Finding the share of Cd replaced by Zn at which CdS (zinc blende) has the required volume per atom

For CdS (zinc blende), the share of Cd replaced by Zn that gives a volume per atom of 23.247 Å³, within 0.300 Å³, is sought here with PBEsol in GPAW 26.7.0. The accessible settings are limited to 0, 25, 50, 75 and 100 %, and no intermediate values can be run.

At 0 %, the first run gives 24.604 Å³. With the first run at the end of the available range and its result too high, all remaining candidates lie on one side. 50 % is tried next and gives 21.769 Å³.

The last two runs, joined by a straight line, put the target near 24 %. 25 % is the closest available setting and gives 23.147 Å³. Here the result falls within the tolerance, which concludes the search.

For reference, the complete set of runs is collected here in the order they were made.

| share replaced (%) | volume per atom (Å³) |
|---|---|
| 0 | 24.604 |
| 50 | 21.769 |
| 25 | 23.147 |